**Strain along [11-20] under uniaxial stress needed for a target volume per atom in ZnS (wurtzite)**

The strain along [11-20] under uniaxial stress giving ZnS (wurtzite) a volume per atom of 19.42 Å³ (within 0.01 Å³) is sought. Each run uses PBEsol in VASP. Runs are available only at -1.2, 0, +1.2 and +2.4 %.

Start at 0 %. Result: 19.25 Å³. Because stretching a crystal usually gives it more volume, a value that is too low calls for a step toward +1.2 %. Run at +1.2 %: 19.34 Å³. Estimate by straight line: +2.3 %. Next run at +2.4 %: 19.43 Å³. +2.4 % gives 19.43 Å³, which meets the target of 19.42 Å³. Three runs in total.